This entry records a search for the pressure that brings the density of HfTiPb2O6 (P4mm) to 9.21 g/cm³, with a tolerance of 0.06 g/cm³. Each run uses PBE in VASP. Runs can be carried out at 0, 5, 10, 15 and 20 GPa, and nowhere in between.

At 15 GPa, the first calculation gives 9.78 g/cm³. At this stage the result is too high. It is known that pressure raises the density, so the search moved to 10 GPa, which gave 9.53 g/cm³.

A straight line through the last two runs reaches the target at about 3.6 GPa. The nearest available setting is 5 GPa, which gives 9.25 g/cm³. This lies within the tolerance, so the search ends here.